The question addressed here is what strain along [100] under uniaxial stress gives Sb4Te5Se (C2/m) a volume per atom of 30.35 Å³, allowing a deviation of 0.01 Å³. It is answered by calculations with PET-OMAD-S in UPET 0.3.1. Results can be obtained at -1.5, -1, -0.5 and 0 %, but not at intermediate or further settings.

A first calculation at 0 % gives a value of 30.51 Å³. So far the value is too high. It is known that stretching a crystal usually gives it more volume. The search therefore continues with -0.5 %, and the result is 30.46 Å³. The last two runs, joined by a straight line, point to approximately -1.60 %. At -1.5 %, the closest available setting, the value is 30.35 Å³. The result is within the tolerance, so no further runs are needed. The search required three runs in total.